Target for this search: a band gap of 2.5 eV, within 0.1 eV, among 10 crystals that contain cadmium. The candidates are calculated one by one with PBE in CP2K.

The mean nearest-neighbour distance of each candidate is known from earlier calculations and is listed below.

```
candidate,structure,mean nearest-neighbour distance (Å)
Cd2WMoO8,P2,1.907
Cd8Te3Se2S3,Pm,2.671
CdPt3,Cu3Au type,2.861
Ba2CdGeO5,Pmm2,2.149
HfCdO3,Cm,2.099
CdP2,Pna2_1,2.323
GaCdGeH,P3m1,2.100
Ti2CdSi,Pmmm,2.751
MgZnCd4O6,C2,2.082
Ta2Cd2O7,Fd-3m,2.053
```

The choice is guided by a trend seen in earlier results for crystals that contain cadmium: where the mean nearest-neighbour distance is larger, the band gap is mostly smaller.

1. First, GaCdGeH was calculated, giving 0.0 eV.
2. Too low. Following the rule of thumb, Cd2WMoO8 was chosen next for its smaller mean nearest-neighbour distance of 1.907 Å, and it gave 2.5 eV.

The result matches the target of 2.5 eV, so this is the crystal that was looked for. The search took two runs.